Among 14 crystals that contain mercury, we want one whose longitudinal speed of sound comes to 3.426 km/s, within 0.050 km/s. Calculations run one candidate at a time with PBEsol in SIESTA. Earlier calculations give the volume per atom of each candidate, listed below.

```
candidate    structure  volume per atom (Å³)
HgSe          wurtzite                  29.4
HgCdSe2         P6_3mc                  29.3
HgTe            P3_121                  29.8
Zn2CdHgS4        P-42m                  22.3
CdHgSeS           P3m1                  26.9
MgCdHgTe3         P3m1                  34.4
BaHg2P2          P-3m1                  24.8
Mg3Hg2Se5        I-4m2                  28.0
MgIn4HgS8        F-43m                  23.1
HgTe          wurtzite                  34.9
Hg2SnS3          P-3m1                  21.3
MgHg2Te3          P3m1                  34.5
Mg3Hg2Te5        I-4m2                  34.6
AlCdCuHgSe4        I-4                  24.6
```

Past results for crystals that contain mercury point the way: a larger volume per atom has mostly come with a lower longitudinal speed of sound, and the choice follows from that.

Our first calculation is for MgIn4HgS8 and gives 4.510 km/s. The value lies above the target, and MgCdHgTe3, whose volume per atom of 34.4 Å³ is larger, is tried next. The result is 3.231 km/s. That is too low, so a crystal with a smaller volume per atom is next: HgTe (P3_121), whose volume per atom is 29.8 Å³. It gives 2.391 km/s. This time the rule of thumb did not hold: HgTe (P3_121) took us further from the target. So the volume per atom is not all that matters here. The search goes on. Since the result is too low, we move to AlCdCuHgSe4, whose volume per atom of 24.6 Å³ is smaller. Its result is 3.783 km/s. Drawing a straight line through the last two points, the target should sit at a volume per atom near 25.9 Å³. The closest remaining candidate is CdHgSeS at 26.9 Å³, which gives 3.409 km/s. That fits the target of 3.426 km/s, so this crystal is the answer.